The volume per atom of Al3InN4 (Cm) depends on the strain along [001] under uniaxial stress. We look for the strain along [001] under uniaxial stress at which it equals 11.678 Å³, within 0.005 Å³. All runs use PET-OMAD-S in UPET. The allowed settings are -1, -0.5, 0, +0.5 and +1 %, and no others.

At 0 %, the calculation gives 11.647 Å³.

We have a value that is too low. It is known that stretching a crystal usually gives it more volume. That points the search toward +0.5 %. With +0.5 % we obtain 11.675 Å³.

The result agrees with the target 11.678 Å³ within the tolerance. We stop after two runs.